# Hf2TeSe2S (single layer): determination of the share of Hf replaced by Zr that yields a specified lattice parameter b

At which share of Hf replaced by Zr does Hf2TeSe2S (single layer) attain a lattice parameter b of 6.6383 Å, within 0.0040 Å? The question was addressed by a series of r2SCAN calculations in VASP. Calculations are available only at 0, 25, 50, 75 and 100 %.

An initial calculation at 25 % resulted in 6.5819 Å. A value below the target was obtained, and one run alone gives no direction, so 50 % was tried next, with the result 6.6028 Å.

A straight line through the last two runs reaches the target at about 92 %. The nearest available setting, 100 %, gave 6.6380 Å. The target of 6.6383 Å is thereby met within the tolerance, and the search was stopped.